Sought is the share of Sr replaced by Ba at which SrCl2 (fluorite) has a longitudinal speed of sound of 4.114 km/s, within 0.040 km/s. Calculations with PET-OMAD-S in UPET are used. Calculations can be carried out only at 0, 25, 50, 75 and 100 %.

A first run is made at 0 %, giving 4.183 km/s.

With the end of the range already tried and found too high, the remaining settings all lay on one side. Of these, 25 % was chosen next. It gave 4.003 km/s. No setting meets the target. The target of 4.114 km/s lies between the results for the neighbouring settings 0 % and 25 %, but neither result is within the tolerance. The closest is 0 %, with 4.183 km/s. A straight-line interpolation between the two reaches the target at about 10 %.